### The volume per atom of crystals of three elements and the search for a wanted value

We seek, among 12 crystals of three elements, a crystal with a volume per atom of 12.286 Å³ to within 0.400 Å³. Each candidate is calculated in turn with MACE-MPA-0, using MACE 0.3.16. The mean atomic mass is already known for every candidate and is listed in the table below.

\begin{tabular}{lrr}
\hline
candidate & structure & mean atomic mass (u) \\
\hline
TiMoH & Cm & 48.27 \\
MnFeNi & Fmm2 & 56.49 \\
Ba4BiSb & I4mm & 146.68 \\
RbTe2O6 & Fd-3m & 48.52 \\
YAl3N4 & P3m1 & 28.23 \\
AgBiS2 & R-3m & 95.24 \\
AlBiN2 & P4/mmm & 65.99 \\
MgCd2O3 & Cm & 49.52 \\
NiPd5C2 & C2 & 76.85 \\
CeSO & half-Heusler & 62.73 \\
ZnBi2O6 & P4\_2/mnm & 64.37 \\
MnFeTe2 & P-3m1 & 91.50 \\
\hline
\end{tabular}

The candidates are chosen with a rule drawn from earlier results for crystals of three elements, in which those with a higher mean atomic mass have mostly shown a larger volume per atom.

For the first candidate, MgCd2O3, the volume per atom is found to be 15.262 Å³. Being too high, this points towards a lower mean atomic mass. The candidate RbTe2O6, with a mean atomic mass of 48.52 u, gives 16.259 Å³. That RbTe2O6 moves the result away from the target runs against the rule of thumb and indicates that more than the mean atomic mass is involved. The search continues from here. To bring the result down, a crystal with a lower mean atomic mass is chosen, namely YAl3N4 at 28.23 u, and it yields 12.443 Å³. This time the target is met: YAl3N4 gives 12.443 Å³, found after three runs.